At what pressure does the lattice parameter a of Li2S (antifluorite) come to 5.35 Å, to within 0.02 Å? I looked for it with PBE, run in GPAW. At the moment the only settings I can compute are 0, 3, 6 and 12 GPa.

Starting at 0 GPa, I got 5.73 Å. Right now the value is too high. Since pressure usually shortens the lattice parameters, I moved to 3 GPa. The value there is 5.61 Å. A straight line through the last two runs reaches the target at about 9.5 GPa. The nearest available setting is 12 GPa, which gives 5.36 Å. That result meets the target within the tolerance. No further runs are needed.